What pressure brings the mean nearest-neighbour distance of Na3In (I4/mmm) to 3.4860 Å? We accept anything within 0.0100 Å and find it with PBE calculations in SIESTA 5.4.2. Keep in mind that runs are possible only at 0, 2, 4 and 6 GPa, and at no other setting.

First we try 6 GPa. The result is 3.1856 Å. The value so far is too low. We know that pressure usually brings the atoms closer together, so the next setting should be on the side this points to. That is 2 GPa, and it gives 3.3394 Å. The last step helped but didn't go far enough. At 0 GPa, further along, we get 3.4818 Å. This result is close enough to the target of 3.4860 Å, which ends the search.